Finding the biaxial strain in the (0001) plane at which TaCuN2 (R-3m) reaches a wanted band gap

We look for the biaxial strain in the (0001) plane at which TaCuN2 (R-3m) has a band gap of 0.452 eV (to within 0.010 eV), using PBE in CP2K. The geometries used here come from earlier relaxations with r2SCAN. Runs can be performed at -2.4, -1.2, 0, +1.2 and +2.4 %, but not at any intermediate setting.

We start at 0 %, which gives 0.608 eV. This is too high, and one run does not show which way to go, so we try -1.2 %, which gives 0.539 eV. A linear estimate from the last two results points to about -2.7 %, so we run at -2.4 % and obtain 0.454 eV. This is within the tolerance, so the search ends here after three runs.